The Young's modulus of ScAs (rock salt) as a function of the share of Sc replaced by La

To find out at which share of Sc replaced by La the Young's modulus of ScAs (rock salt) equals 50.25 GPa to within 4.00 GPa, a series of PET-OMAD-S calculations was run in UPET. Only the settings 0, 25, 50 and 100 % were available for the runs.

The search begins at 0 %, where the result is 129.10 GPa.

Run one used an end setting and came out too high. That leaves settings on one side only. Next is 50 %, which gives 74.14 GPa.

Because the last step was in the right direction but too small, 100 % was tried next, further along, and it gives 48.19 GPa.

As this falls within the allowed deviation from 50.25 GPa, the search stopped here, having taken three runs in total.

By interpolating between the runs, exactly 50.25 GPa would correspond to a setting of about 96.0 %.